The question: at which pressure does the Fermi velocity of HgCdTe2 (P-6m2) reach 2.88 ×10⁵ m/s, within 0.02 ×10⁵ m/s? Calculations with PBE in GPAW answer it. Only the settings 0, 0.5, 1 and 2 GPa are open to us.

The starting point is 2 GPa. There the value is 3.26 ×10⁵ m/s. The search starts at the edge of the range of settings. That first value is already too high. So every remaining candidate lies on one side. Next comes 0.5 GPa. The result is 2.79 ×10⁵ m/s. The last two runs define a straight line. That line hits the target at roughly 0.79 GPa. The run at 1 GPa, the nearest setting, gives 2.88 ×10⁵ m/s. The result is close enough to 2.88 ×10⁵ m/s. The search is complete after three runs.

All runs so far are collected below in the order in which they were carried out.

| pressure (GPa) | mean Fermi velocity (×10⁵ m/s) |
|---|---|
| 2 | 3.26 |
| 0.5 | 2.79 |
| 1 | 2.88 |